Among 12 films with (100) faces, one with a work function of 4.71 eV within 0.05 eV is searched for. Each candidate is calculated in turn with PBEsol using GPAW. The mean nearest-neighbour distance of each candidate is known from earlier calculations and is listed below.

```
candidate       crystal structure                     film  mean nearest-neighbour distance (Å)
GaIn4Te5(100)                C2/m                   18.6 Å                                2.954
SrAl4(100)                 I4/mmm                    6.6 Å                                2.803
PdSe2(100)                   Pa-3                    9.3 Å                                2.452
YMnSi(100)                 P4/nmm                    9.7 Å                                2.514
ReMo4(100)                   C2/m                   12.7 Å                                2.588
Al4CuRh(100)                 I422                    9.0 Å                                2.477
CoWSi(100)                   Pnma                    9.0 Å                                2.327
Si2Ge2SnC(100)              I-4m2                    7.3 Å                                2.239
Ti3AlSi2(100)                   –  10 Å, Al at the surface                                2.470
RuAsP(100)                 Pmn2_1                    5.8 Å                                2.300
NbS2(100)                  rutile                    9.0 Å                                2.366
CoAg2Sn(100)               P4/nmm                    8.2 Å                                2.637
```

For films with (100) faces, earlier calculations indicate that the work function is mostly smaller where the mean nearest-neighbour distance is larger. Candidates are selected with this in mind.

For SrAl4(100), the first candidate, the work function comes out as 3.89 eV.

Since the value is too low, YMnSi(100) is calculated next for its smaller mean nearest-neighbour distance of 2.514 Å. The result is 3.56 eV.

The result for YMnSi(100) moved away from the target, against the rule of thumb, so the mean nearest-neighbour distance is not all that counts. The search is continued. Since the value is too low, Si2Ge2SnC(100) is calculated next for its smaller mean nearest-neighbour distance of 2.239 Å. The result is 4.84 eV.

A linear estimate from the last two results places the target near a mean nearest-neighbour distance of 2.267 Å. The closest remaining candidate, RuAsP(100) at 2.300 Å, yields 4.71 eV.

This matches 4.71 eV within the tolerance, so the search is concluded with this crystal.